## Finding the strain along [0001] under uniaxial stress that gives LuZn3As2P (P-6m2) a chosen uniaxial stress

The target is a uniaxial stress of 1.71 GPa for LuZn3As2P (P-6m2), within 0.20 GPa. The setting to vary is the strain along [0001] under uniaxial stress. Each run uses PBEsol+U in VASP. We can run the calculation at -1, -0.5, +0.5 and +1 %, and at no other setting.

The first run is at -0.5 %. It gives -0.85 GPa. The value so far is too low. We know that more stretching needs more tensile stress. The next setting is therefore +0.5 %. It gives 0.82 GPa. From the last two runs, a straight line gives about +1.03 %. We take +1 %, the nearest setting. It returns 1.63 GPa. That lies within the tolerance. The search took three runs.